Matching a target elastic constant C33 within a set of crystals that contain copper

Calculations with MEAM in LAMMPS, performed for one candidate at a time, were used to find which of 12 crystals that contain copper has an elastic constant C33 of 217 GPa, within 4 GPa. For each candidate, the table below lists the volume per atom from earlier calculations.

| candidate | volume per atom (Å³) |
|---|---|
| Co3Cu4 (R-3m) | 11.625 |
| Cu4Pt (R-3m) | 12.748 |
| CoCu (R-3m) | 11.608 |
| Co5Cu (P-6m2) | 11.222 |
| CoCu (P-3m1) | 11.479 |
| Co2Cu (I4/mcm) | 12.571 |
| CuAg (R-3m) | 14.707 |
| Co2Cu (CdI2 type) | 11.391 |
| Co5Cu (P-3m1) | 11.227 |
| CoCu2 (I4/mmm) | 11.683 |
| Co2Cu (I4/mmm) | 11.431 |
| Cu3Pt2 (R-3m) | 13.436 |

For crystals that contain copper, earlier results indicate that the elastic constant C33 is mostly lower where the volume per atom is larger. This served as a guide in the search. The first candidate, CoCu (P-3m1), gives an elastic constant C33 of 271 GPa. With the value above the target, we turned to Cu4Pt, whose volume per atom is larger at 12.748 Å³, giving 219 GPa. No other candidates were needed, because this crystal meets the target of 217 GPa within the tolerance.